## Searching films that contain chromium for the desired net spin moment per atom

Which of 10 films that contain chromium has a net spin moment per atom of 1.9 μB, within 0.1 μB? The candidates were calculated one at a time with PBEsol in Quantum ESPRESSO 7.5 to answer this. Known from earlier work, the mean nearest-neighbour distance of each candidate appears in the table below.

```
candidate,crystal structure,film,mean nearest-neighbour distance (Å)
CsCrCl3(100),C2/m,18.6 Å,2.601
TaCrC2(10-10),R-3m,5.3 Å,1.925
Sr2CrO4(001),I4/mmm,18.8 Å,2.083
Mn2CrSe3(100),Immm,5.6 Å,2.521
Cr3Te2S(10-10),–,"10 Å, S at the surface",2.670
BaCr2As2(101),I4/mmm,11.5 Å,2.586
CrTe(11-20),NiAs type,6.0 Å,2.695
CrRu2Si(110),Heusler,8.3 Å,2.475
CrSn2(0001),P6_422,9.9 Å,2.800
CrAu3(111),Cu3Au type,9.3 Å,2.823
```

Among films that contain chromium, a larger mean nearest-neighbour distance has mostly gone along with a larger net spin moment per atom in earlier results, which served as a guide in this search.

For TaCrC2(10-10), the first candidate, the calculated net spin moment per atom is 0.1 μB. Since the result lies below the target, the next candidate has a larger mean nearest-neighbour distance. It is CrTe(11-20), at 2.695 Å, and it gives 1.9 μB. This is the crystal the search was looking for, so no further candidates were examined.